Search among crystals that contain barium for a given volume per atom

Task: find, among 10 crystals that contain barium, a crystal whose volume per atom is 22.07 Å³ (tolerance 0.80 Å³). Method: r2SCAN, program: unnamed code, one candidate per run. For each candidate, the mean atomic mass is already available:

| candidate | structure | mean atomic mass (u) |
|---|---|---|
| BaSrNbAlO6 | I4/mmm | 44 |
| Ba3ZnO | Pm-3m | 99 |
| Ba2VMnO6 | Pmm2 | 48 |
| Ba2HfTiS6 | Fm-3m | 69 |
| BaSrHfSnO6 | P4/nmm | 62 |
| Ba4TlCdSn2 | R-3m | 138 |
| BaAgSeF | P4/nmm | 86 |
| Ba3ZrHf2O9 | P4/mmm | 67 |
| BaSi2 | CdI2 type | 64 |
| Ba2FeBiO6 | Fm-3m | 64 |

The choice is guided by earlier results for crystals that contain barium: in these, a higher mean atomic mass mostly comes with a larger volume per atom.

For Ba3ZnO, the first candidate, the calculated volume per atom is 32.53 Å³. The value is above the target. The next candidate, Ba3ZrHf2O9, has a lower mean atomic mass of 67 u and yields 14.67 Å³. A straight line through the last two results puts the target at a mean atomic mass of about 80 u. Of the remaining candidates, BaAgSeF comes nearest (86 u). It gives 22.48 Å³. The result is within the tolerance, so this is the crystal that was looked for.